### Strain along [0001] under uniaxial stress needed for a given band gap in Cd3Se2S (P3m1)

We look for the strain along [0001] under uniaxial stress that brings the band gap of Cd3Se2S (P3m1) to 2.130 eV, within 0.008 eV, using PBE0@PBE calculations in GPAW. Relaxation of the structures was done first, with r2SCAN. Runs are possible only at the following settings: 0, +1.2, +2.4 and +3.6 %.

The search starts at +3.6 %, which gives 2.009 eV. Since the first run sat at one end of the range and came out too low, only the settings on the opposite side are left. +2.4 % is next and gives 2.072 eV. Drawing a straight line through the last two results puts the target near +1.3 %. The run at +1.2 %, the nearest setting, gives 2.128 eV. This matches the target of 2.130 eV within the tolerance, so the search ends after three runs.